The question was at which pressure the lattice parameter a of Sr2InCu3O7 (Pmmm) reaches 3.621 Å, to within 0.003 Å. I've tried to answer it with r2SCAN calculations in the unnamed code. I should mention that I'm limited to 0, 2, 4 and 8 GPa, and runs at any other setting aren't possible.

At 2 GPa, the starting point, the result was 3.635 Å. So far the value had come out too high. As pressure usually shortens the lattice parameters, the sensible next step was 8 GPa, and that run gave 3.598 Å. Fitting a straight line to the last two runs points to about 4.3 GPa. The run at 4 GPa, as close to that as the settings allow, gave 3.621 Å. That falls within the tolerance, so no further runs were needed.